Finding a crystal with a specified minimum direct gap among crystals that contain germanium

For 11 crystals that contain germanium, the aim is to find one with a minimum direct gap of 2.575 eV (tolerance 0.200 eV). The minimum direct gap was obtained one candidate at a time, using LDA in GPAW. Structural relaxation was done separately with r2SCAN, and the relaxed structures were used as input.

The mean atomic mass is already known for every candidate and is listed below.

```
candidate    structure  mean atomic mass (u)
Si2GeSnO8         Imm2                    31
SiGe2             Imma                    58
Si5Ge7              R3                    54
GeSeS       I2_12_12_1                    61
Tl3GeF7         P4/mbm                    74
Si4GeC5           P3m1                    25
ZnGeO3             R-3                    37
Ge2Sb2Te4S          Cm                   103
Ge5Te4S             Cm                    91
SiGeO4           F-43m                    27
ZrSi2GeO8           C2                    29
```

Previous results on crystals that contain germanium were used as a guide. For these, a higher mean atomic mass has mostly been accompanied by a smaller minimum direct gap. GeSeS was calculated first and gives 1.822 eV. This is too low, so a crystal with a lower mean atomic mass is taken next: Si5Ge7, with a mean atomic mass of 54 u. It gives 0.290 eV. Contrary to the rule of thumb, Si5Ge7 moved the result away from the target. Mean atomic mass alone does not decide the outcome, and the search goes on. To bring the result up, SiGeO4 was tried, having a lower mean atomic mass of 27 u. It gives 4.341 eV. A straight line through the last two results puts the target at a mean atomic mass of about 39 u. Of the remaining candidates, ZnGeO3 comes nearest (37 u), and it gives 2.551 eV. This is therefore the crystal that was being looked for, with the target of 2.575 eV met within tolerance.